## Which biaxial strain in the (0001) plane gives the wanted mean nearest-neighbour distance for SiC (R3m)

I look for the biaxial strain in the (0001) plane that gives SiC (R3m) a mean nearest-neighbour distance of 1.8955 Å, within 0.0004 Å. Method: PBEsol, run in VASP. The available settings are 0, +1, +2 and +3 %, and nothing in between.

Starting point 0 %. Result: 1.8865 Å. So far the result is too low. I know that stretching a crystal usually moves its atoms apart. That points to +1 %, and there I got 1.8923 Å.

From a straight line through the last two runs: about +1.6 %. Next run at +2 %, the closest I can use. Result: 1.8941 Å. A straight line through the last two runs reaches the target at about +2.8 %. The nearest setting available is +3 %, which gives 1.8953 Å. That is within the tolerance, so I stop here.